# Co2NiS4 (spinel): volume per atom against biaxial strain in the (110) plane

At which biaxial strain in the (110) plane does the volume per atom of Co2NiS4 (spinel) come to 14.52 Å³? The answer is found by calculations with PET-OMat-S in UPET. A deviation of up to 0.03 Å³ is accepted. Calculations are restricted to the settings -3.6, -2.4, -1.2 and 0 %.

A first calculation is made at -3.6 %. It returns 13.93 Å³. The current value is too low. It is known that stretching a crystal usually gives it more volume. The search therefore moves to -1.2 %, which gives 14.36 Å³. Fitting a straight line to the last two runs gives an estimate of -0.3 %. The run is made at 0 %, the nearest available setting. The result is 14.54 Å³. This meets the tolerance. The workflow ends the search.